**Screening crystals of three elements for effective electron mass**

This section identifies which of 14 crystals of three elements has an effective electron mass of 0.139 mₑ, within 0.010 mₑ. The effective electron mass is calculated for one candidate at a time with PBEsol in FLEUR. The crystal structures were relaxed beforehand with PBE.

Earlier calculations give the minimum direct gap of each candidate, as listed in the following table.

| candidate | structure | minimum direct gap (eV) |
|---|---|---|
| Al4P3N | P-43m | 0.5 |
| Na2PtO2 | Immm | 1.9 |
| Pb3SeS2 | I4/mmm | 0.3 |
| KTaO3 | cubic perovskite | 2.7 |
| Li4Br3Cl | Pm-3m | 5.0 |
| Al3P2N | I-4m2 | 0.8 |
| MgSiO3 | R3c | 5.1 |
| CuScO2 | P3m1 | 1.3 |
| MgZnF4 | Cmmm | 4.8 |
| SnSiO4 | Cmmm | 1.7 |
| Si4SnC5 | P3m1 | 2.1 |
| Sc3GaN4 | R-3m | 1.5 |
| BaSrF4 | P4/mmm | 6.5 |
| HfPtGe | half-Heusler | 1.1 |

In earlier work on crystals of three elements, crystals with a larger minimum direct gap were mostly found to have a larger effective electron mass. The search uses this tendency to select candidates.

The first candidate is Sc3GaN4, with an effective electron mass of 0.337 mₑ. The value lies above the target. The search therefore moves to Al4P3N, with a smaller minimum direct gap of 0.5 eV, and obtains 0.206 mₑ. This is too high, so a crystal with a smaller minimum direct gap is taken next: Pb3SeS2, whose minimum direct gap is 0.3 eV. It gives 0.136 mₑ. This crystal is therefore the one sought, and the search ends.